Mean nearest-neighbour distance of GaSe (P6_3/mmc) as a function of biaxial strain in the (0001) plane

We asked at which biaxial strain in the (0001) plane the mean nearest-neighbour distance of GaSe (P6_3/mmc) reaches 2.471 Å, to within 0.001 Å, and answered this with PBE+D3(BJ) calculations in GPAW. The setting can take only the values 0, +0.8, +1.6 and +2.4 %, and no other values were available for the calculations.

The first run, at +2.4 %, gives 2.481 Å. At this point the value is too high. It is known that stretching a crystal usually moves its atoms apart. Following this, we chose +1.6 %, which gives 2.476 Å.

Fitting a straight line to the last two points gives an estimate of about +0.80 %. The next run is at the nearest available setting, +0.8 %, and gives 2.471 Å. This value is close enough to the target of 2.471 Å, and no further runs are needed.